Tuning the lattice parameter c of Sc2O3 (R-3c) by share of Sc replaced by Pb

Search for the share of Sc replaced by Pb that brings the lattice parameter c of Sc2O3 (R-3c) to 14.475 Å, within 0.010 Å, using r2SCAN calculations in the unnamed plane-wave code. We are restricted to 0, 3.57, 6.25 and 25 %. Any other setting cannot be run.

Starting at 3.57 % gives 14.255 Å.
The value is too low, but a single run gives no direction. Tried 0 % next and got 14.222 Å.
The last two runs, joined by a straight line, meet the target at roughly 27.4 %. Using 25 %, the nearest available, gives 14.478 Å.
That meets the target of 14.475 Å within tolerance. No further runs needed.